Calculations with PBE in VASP were used to find at which biaxial strain in the (001) plane the Fermi velocity of ZrNbCN (P4/mmm) came to 7.530 ×10⁵ m/s, within 0.010 ×10⁵ m/s. Runs were possible only at -0.5, 0, +0.5 and +1 %.

The search began at -0.5 %, which gave 7.763 ×10⁵ m/s.
Starting from an extreme setting gave a value that was too high. With every remaining setting on one side, +0.5 % was tried next, and the result was 7.604 ×10⁵ m/s.
The straight line through the two latest points met the target at about +0.97 %. At +1 %, the nearest available setting, the result was 7.525 ×10⁵ m/s.
The result matched the target of 7.530 ×10⁵ m/s within the tolerance, and no further runs were made.